## Selection from crystals that contain gallium by band gap

Among 13 crystals that contain gallium, a crystal with a band gap of 1.3 eV, within 0.1 eV, was sought. The band gap was calculated for one candidate at a time with PBEsol in VASP.

Each candidate is listed below with its mean atomic mass, which was available before the search.

| candidate | mean atomic mass (u) |
|---|---|
| Al2GaBSb2As2 (Cm) | 66.0 |
| Li3GaIn2O6 (C2/m) | 34.7 |
| GaIn3Hg2Se8 (C2) | 103.4 |
| GaInBiSb (P3m1) | 128.8 |
| LaTiGa4 (P6/mmm) | 77.6 |
| Al3GaTeSeS2 (P1) | 52.7 |
| Al2Ga3N5 (I-4m2) | 33.3 |
| AlGa2InP4 (R3m) | 50.6 |
| Ga2Rh5As (Pbam) | 91.1 |
| GaCuSn2O6 (R3) | 46.7 |
| Ga3AuPt2 (C2) | 132.7 |
| Ga4SbP3 (Cm) | 61.7 |
| Al2GaF9 (P4/mmm) | 24.6 |

Within crystals that contain gallium, earlier results link a higher mean atomic mass to a smaller band gap in most cases. The candidates were chosen on this basis.

The calculation for Ga4SbP3, taken first, yields 0.3 eV. The result is too low. The next candidate, Li3GaIn2O6, has a lower mean atomic mass (34.7 u) and gives 2.7 eV. The linear estimate from the last two results is a mean atomic mass of about 50.5 u. The closest remaining candidate is AlGa2InP4, with 50.6 u, and it yields 1.2 eV. With this result within the tolerance, the search is complete. It required three runs.